Finding the pressure that gives NaTaN2 (R-3m) a target lattice parameter a

The task was to determine at which pressure NaTaN2 (R-3m) has a lattice parameter a of 3.1020 Å to within 0.0020 Å. I answered it with SCAN runs in VASP. My runs are restricted to a fixed set of settings, namely 0, 2.5, 5, 7.5 and 10 GPa.

At 0 GPa, the first result was 3.1128 Å. The value so far is too high. Since pressure usually shortens the lattice parameters, I moved to 5 GPa, which gave 3.0908 Å. The linear estimate from the two latest runs is 2.5 GPa. Taking the nearest setting, 2.5 GPa, I obtained 3.1014 Å. The result lies within the tolerance of the target, so no further runs are needed.